For Te6H2C7 (P-1), the biaxial strain in the (100) plane is sought at which the in-plane stress equals 0.389 GPa within a tolerance of 0.040 GPa. The calculations are done with r2SCAN+D3(BJ) in the unnamed plane-wave code. The settings for which runs can be made are limited to -1, -0.5, +0.5 and +1 %. Values between or beyond these cannot be calculated.

The initial calculation at -0.5 % yields -0.225 GPa. The result so far is too low, and since more stretching needs more tensile stress, the setting +0.5 % is the appropriate next step. It gives 0.181 GPa. Drawing a straight line through the last two points puts the target near +1.01 %. The next run is therefore made at +1 %, the nearest available setting, and gives 0.366 GPa. The target is thus met within the tolerance, and the search concludes after three runs.

A complete list of the runs, given in the order in which they were performed, is provided in the table below.

```
strain (%)  in-plane stress (GPa)
-0.5                       -0.225
0.5                         0.181
1                           0.366
```